# In2O3 (R-3c): finding the share of In replaced by Al that gives the wanted density

We want the density of In2O3 (R-3c) to be 6.31 g/cm³, give or take 0.20 g/cm³. The setting we change is the share of In replaced by Al. Each run is an LDA calculation in ABINIT. Keep the available settings in mind. They are 0, 25, 50, 75 and 100 %, and nothing in between.

The first try is at 75 %, and it gives 5.30 g/cm³.

The result is too low. To see which way to go, we need a second run. At 50 % we get 6.40 g/cm³.

This is close enough to the target of 6.31 g/cm³, and we stop after two runs.